Among 11 crystals that contain sodium, the aim is one with a bulk modulus of 18.09 GPa, give or take 2.00 GPa. The bulk modulus is calculated with AM05 in VASP for one candidate after another. For every candidate, the mean nearest-neighbour distance is known from previous calculations:

```
candidate      structure  mean nearest-neighbour distance (Å)
NaBr           NiAs type                                 3.03
NaLi2AgSe2         P-4m2                                 2.72
NaBr            P6_3/mmc                                 2.92
NaLi7              Im-3m                                 3.09
NaHO              P2_1/m                                 1.42
NaHO                Cmcm                                 1.42
NaPt2        cubic Laves                                 2.79
NaLiSe      half-Heusler                                 2.80
NaCu2        cubic Laves                                 2.67
NaBr           rock salt                                 3.00
Na5Li3             Im-3m                                 3.41
```

Among crystals that contain sodium, a larger mean nearest-neighbour distance has mostly gone together with a lower bulk modulus in earlier results, and that pattern guides the search.

To begin, NaHO (Cmcm) is calculated. Its bulk modulus is 22.61 GPa.

Since the value is above the target, NaCu2 follows, its mean nearest-neighbour distance of 2.67 Å being larger. It returns 66.75 GPa.

Against expectation, NaCu2 lands further from the target. Clearly mean nearest-neighbour distance alone does not decide the outcome, and the search continues. Since the value is above the target, Na5Li3 follows, its mean nearest-neighbour distance of 3.41 Å being larger. It returns 9.35 GPa.

A straight line through the last two results puts the target at a mean nearest-neighbour distance of about 3.30 Å. Of the candidates left, NaLi7 comes nearest (3.09 Å), and it gives 12.16 GPa.

Below the target, then. Next in line is NaBr (NiAs type), chosen for its smaller mean nearest-neighbour distance of 3.03 Å, and it gives 18.00 GPa.

This crystal fits, and the search ends here.